For B4SbAsP2 (Pmm2), the share of Sb replaced by Bi is sought at which the density comes to 5.8 g/cm³ within 0.1 g/cm³. The runs use PET-OMAD-S in UPET. Calculations are available only at the following settings: 0, 33.3, 66.7 and 100 %.

The run at 33.3 % comes first and gives 5.1 g/cm³. The value is too low. With only one run the direction is unknown, so a second run follows at 0 %, giving 4.7 g/cm³. Drawing a straight line through the last two results puts the target near 92 %. At 100 %, the nearest setting, the value is 5.8 g/cm³. The value falls inside the tolerance around the target, 5.8 g/cm³, and the search ends.